This section records a search among 13 films that contain germanium for one with a work function of 4.29 eV, within 0.02 eV. Each candidate was calculated in turn with PBEsol in VASP 6.6.1.

The following table shows, for every candidate, the mean nearest-neighbour distance known from earlier calculations.

| candidate | crystal structure | film | mean nearest-neighbour distance (Å) |
|---|---|---|---|
| NiRuSiGe(010) | Pmn2_1 | 16.5 Å | 2.353 |
| MnFeGe4(100) | I422 | 8.8 Å | 2.396 |
| Ta3Si5Ge(001) | C2 | 19.8 Å | 2.571 |
| Ti2Ni2SiGe(100) | Pmn2_1 | 3.7 Å | 2.361 |
| NiPtGe2(010) | Pmc2_1 | 6.0 Å | 2.393 |
| NbGe2(001) | I4/mmm | 17.0 Å | 2.687 |
| Pd6Si2Ge(10-10) | P-62m | 11.3 Å | 2.406 |
| Pt2Ge(10-10) | P-62m | 11.8 Å | 2.476 |
| Rh7Ge2Pb5(10-10) | – | 11 Å, Ge at the surface | 2.590 |
| Co2SiGe(100) | P2_1 | 9.0 Å | 2.311 |
| TaSiGe(0001) | P3_212 | 6.7 Å | 2.617 |
| Ti2Pt2SiGe(11-20) | R3m | 4.2 Å | 2.432 |
| LiPd2Ge(110) | Heusler | 4.2 Å | 2.587 |

For films that contain germanium, earlier results indicate that a larger mean nearest-neighbour distance mostly goes with a smaller value of work function, and I chose the candidates with this in mind.

1. For the first candidate, NiPtGe2(010), the work function is 4.78 eV.
2. Too high, so I looked for a larger mean nearest-neighbour distance and took LiPd2Ge(110) (2.587 Å). The result is 4.07 eV.
3. A straight line through the last two results puts the target at a mean nearest-neighbour distance of about 2.527 Å. Of the remaining candidates, Ta3Si5Ge(001) comes closest (2.571 Å), and it gives 4.29 eV.

This is the crystal sought, with a value that matches 4.29 eV within the tolerance.